Which pressure gives BaAl4 (I4/mmm) a volume per atom of 22.33 Å³, within 0.10 Å³? Runs with PBEsol in GPAW 26.7.0 settle this. We may carry out runs at 0, 2, 4 and 6 GPa and at no intermediate or additional settings.

A first calculation at 0 GPa yields 23.05 Å³. The value so far is too high. Since pressure lowers the volume per atom, the next setting to try is 4 GPa, which gives 21.60 Å³.

Linearly, the target would lie at about 2.0 GPa. The closest setting available is 2 GPa. It gives 22.27 Å³. That is close enough to the target, so we stop here.